## Which of the crystals that contain zinc has the wanted minimum direct gap

Among 10 crystals that contain zinc, I looked for one with a minimum direct gap of 0.79 eV, give or take 0.10 eV. Each candidate was calculated separately with PBE+D3 in CP2K. From earlier calculations we already know the volume per atom of every candidate:

```
candidate,structure,volume per atom (Å³)
MgZnCdO3,Cm,13.526
ZnCdSn2O6,R3,12.699
Zn3CdHg2S6,Cm,22.412
Zn2TeS,R3m,24.061
MgZnO2,R-3m,9.824
Zn3CdHg2Te6,Cm,31.890
Zn4B3SbO10,Cm,11.617
Zn2Hg2SeS3,P3m1,23.516
Zn3CdHg2Se6,Cm,25.835
ZnSnBr6,R3,29.928
```

For crystals that contain zinc, earlier results suggest that those with a larger volume per atom mostly have a smaller minimum direct gap. That helps narrow down which candidate to try.

1. Starting with ZnCdSn2O6, the calculated minimum direct gap is 1.06 eV.
2. Too high. Moving to a larger volume per atom, the next candidate is MgZnCdO3 (13.526 Å³), which gives 0.86 eV.

It's within the tolerance, so this is the one. Total: two runs.